The task is to find the thickness of a film with (10-10) faces at which CdTe (wurtzite) has a band gap of 2.37 eV, give or take 0.03 eV. We use HSE06@PBE in GPAW 26.7.0 and try one setting after another. It is important to know that the atomic positions and cell shapes came from an earlier relaxation with PBE. Only 4, 8.1, 12.1 and 16.2 Å are available as settings for the runs, and any answer must be chosen from among them.

A first run at 8.1 Å gives us 2.01 eV. The value falls short of the target, but we need a second point to see the trend. At 16.2 Å we obtain 1.70 eV. Since the result got worse, we go in the opposite direction to 4 Å and obtain 2.37 eV. This is close enough to 2.37 eV to count as a match, so no further runs are needed. In total we made three runs.